We want to find the strain along [001] under uniaxial stress at which Hf3TiN4 (Pmm2) has a volume per atom of 11.221 Å³, give or take 0.007 Å³. The runs use PBE in VASP. The set of settings that can be run is fixed to -2.25, -1.5, -0.75 and 0 %.

The first run, at −2.25 %, gives 11.075 Å³.

So far the value is too low, and stretching a crystal usually gives it more volume. That points to −1.5 % as the next setting, and it gives 11.122 Å³.

A straight line through the last two runs reaches the target at about +0.08 %. The nearest available setting is 0 %, which gives 11.219 Å³.

This is within the tolerance of the target, so the search stops here.